**Searching crystals of space group C2/c for a wanted formation energy**

I looked for a formation energy of -1.36 eV/atom, within 0.09 eV/atom, among 10 crystals of space group C2/c. Each candidate was calculated in turn, using r2SCAN in the unnamed code.

From earlier calculations, the candidates have the following mean nearest-neighbour distances.

| candidate | mean nearest-neighbour distance (Å) |
|---|---|
| V2S5 | 2.1421 |
| Na3ClF2 | 2.3263 |
| ScSbS2 | 2.5766 |
| NaLiNb2O6 | 1.9563 |
| TiSiGe | 2.5719 |
| YScGaN3 | 2.1752 |
| SrCa2 | 4.0203 |
| LaBiO4 | 2.1214 |
| FeSO4F | 1.6075 |
| NaMgAlSe3 | 2.4648 |

Earlier results for crystals of space group C2/c show that those with a larger mean nearest-neighbour distance mostly have a higher formation energy. I used that to pick the next candidate.

NaLiNb2O6 came first, with a result of -2.72 eV/atom.

Too low. Next was ScSbS2, with a larger mean nearest-neighbour distance of 2.5766 Å. The result was -1.35 eV/atom.

This one fits, so I stopped here.